Which of these 13 crystals that contain arsenic has a volume per atom of 24.10 Å³, within 0.40 Å³? We calculate the volume per atom one candidate at a time with PBEsol+D3 in SIESTA.

The mean atomic mass of each candidate is already known and listed here.

```
candidate,structure,mean atomic mass (u)
In5As2P3,R3m,81.69
In6Sb2As3P,Pmm2,99.02
In4As3P,P-43m,89.38
Al6SbAs2P3,Cm,43.87
Ga3As2P,I-4m2,65.00
GaIn3Sb2As2,P-4m2,100.94
In2SbAs,P3m1,106.58
Ga3AlAs4,I-42m,66.98
AlInAs2,P-4m2,72.91
In8Sb7As,Fmm2,115.36
Ca2AsBr,R-3m,58.75
GaIn6As7,R3m,91.65
RbMg2AsSe,I-4m2,57.59
```

For crystals that contain arsenic, earlier results point to a pattern: when the mean atomic mass is higher, the volume per atom is mostly larger as well. We choose candidates with that in mind. The first calculation, for In4As3P, gives a volume per atom of 27.50 Å³. Too high, which points to a lower mean atomic mass. AlInAs2, at 72.91 u, gives 25.34 Å³. The linear estimate from the last two results is a mean atomic mass of about 63.46 u. Of those left, Ga3As2P is nearest at 65.00 u: 21.87 Å³. From the last two results, a straight line gives a mean atomic mass of about 70.08 u. Closest among the rest is Ga3AlAs4 at 66.98 u, which gives 22.83 Å³. Look at the interval first. The rule and the results put the wanted mean atomic mass between 66.98 u and 72.91 u. Then look at what is still untried: none of it lands in that interval. That leaves AlInAs2 as the closest result, at 25.34 Å³, after four runs.